**Search over strain along [001] under uniaxial stress for a prescribed uniaxial stress of Al4SbAs3 (P-43m)**

Using VASP 6.6.1 with PBEsol+D3(BJ), we determined which strain along [001] under uniaxial stress brings the uniaxial stress of Al4SbAs3 (P-43m) to 0.89 GPa, allowing a deviation of 0.20 GPa. Runs are available at -3, -1.5, +1.5 and +3 % and at no other settings.

The first run, at -1.5 %, gives -0.94 GPa. Given that more stretching needs more tensile stress, and that the value found so far is too low, the search continues at +3 %. The result there is 2.11 GPa.

The last two values, joined by a straight line, point to about +1.2 %. Since +1.5 % is the closest available setting, it was used next and gives 1.02 GPa. With the target of 0.89 GPa now matched within the tolerance, the search ends after three runs.